Crystals of four elements screened for a target mean nearest-neighbour distance

Among 12 crystals of four elements, which one has a mean nearest-neighbour distance of 2.49 Å, within 0.03 Å? To answer this, we calculate the mean nearest-neighbour distance with MACE-MPA-0 in MACE, one candidate after another. For every candidate, the mean atomic mass is already known. The table lists it.

| candidate | structure | mean atomic mass (u) |
|---|---|---|
| ScTaPd2Sn2 | R3m | 112.69 |
| Zr2TiSnO8 | C222 | 39.75 |
| BaZrAu2Se4 | Imm2 | 117.30 |
| Sr2NbAlO6 | P4/mmm | 39.11 |
| Si7Ge7SnC | R3m | 52.23 |
| Ti4Ni5SiGe2 | C2 | 54.86 |
| HfSi3Ge2N8 | C2 | 37.15 |
| NdMn6Si5Ge | P6mm | 52.84 |
| CaZnCd2O4 | P3m1 | 49.28 |
| HfSi4Ge2C3 | I-4m2 | 47.21 |
| Na3LiAl4O8 | C2 | 19.49 |
| Mg2BiSb3O12 | Cmm2 | 45.27 |

The choice is guided by a trend. For crystals of four elements, those with a higher mean atomic mass mostly show a larger mean nearest-neighbour distance.

The starting candidate is ScTaPd2Sn2. The value obtained is 2.70 Å. Too high. We move to a lower mean atomic mass and select Ti4Ni5SiGe2, with 54.86 u. There the value is 2.48 Å. This is the crystal we were looking for.